We determine the share of Se replaced by Te at which the lattice parameter c of Bi2SeO2 (I4/mmm) reaches 12.50 Å to within 0.02 Å, using PBEsol calculations performed with the unnamed plane-wave code. Calculations could be carried out only at 0, 25, 50, 75 and 100 %.

The first run, at 50 %, gives 12.40 Å. The result falls short of the target. As the direction of the dependence is not yet known, a further run at 100 % is performed, yielding 12.64 Å.

From a linear estimate through the last two points, the target is expected near 71 %. We therefore run at 75 %, the closest available setting, and obtain 12.49 Å. This value lies within the tolerance, and the search therefore ends after three runs.